**Searching crystals of space group I-4m2 for a chosen band gap**

We have 11 crystals of space group I-4m2 and want one whose band gap is 2.10 eV, plus or minus 0.10 eV. One candidate at a time, we calculate it with HSEsol in VASP. Before these calculations, the crystal structures had already been relaxed with r2SCAN. Here's the mean atomic mass of each candidate, known before we start.

| candidate | mean atomic mass (u) |
|---|---|
| In2SnTe4 | 122.68 |
| MgZn4O5 | 36.58 |
| YNbSi2O8 | 30.50 |
| ZnCd4Se5 | 90.99 |
| ScNbO4 | 33.64 |
| AlIn2Sb2As | 95.84 |
| Al5As2P3 | 37.77 |
| In3As2N | 84.72 |
| Sc2GeTe4 | 96.13 |
| Mg3Hg2Te5 | 111.21 |
| Sc2GeS4 | 41.54 |

So for crystals of space group I-4m2, the earlier results suggest a rule: when the mean atomic mass is higher, the band gap is mostly smaller. We use that to pick candidates. So we try Sc2GeS4 first, and the band gap is 0.91 eV. The value is below the target, so we move to YNbSi2O8, with its lower mean atomic mass of 30.50 u. It gives 4.20 eV. A straight line through the last two results puts the target at a mean atomic mass of about 37.55 u. Of the crystals left, Al5As2P3 comes nearest with 37.77 u, and it gives 2.05 eV. Since the result is within the tolerance of the target value, this is the crystal we wanted.